The question is this. At what strain along [001] under uniaxial stress does the volume per atom of Sr2ZrTiO6 (Fm-3m) reach 13.18 Å³, within 0.01 Å³? We answer it with PBE calculations in GPAW. We can only run the calculations at -3, -2, -1 and 0 %.

To begin, we take 0 %. This yields 13.30 Å³. The result so far is too high. Physics gives a guide here: stretching a crystal usually gives it more volume. Following it, we choose −2 % and obtain 13.15 Å³. Somewhere between −2 % and 0 % the target is reached. The next run, at −1 %, gives 13.22 Å³. The search ends without a match. Results for the neighbouring settings −2 % and −1 % bracket 13.18 Å³, but neither is close enough. We keep −2 %, which gives 13.15 Å³. A straight line between them meets the target near −1.6 %.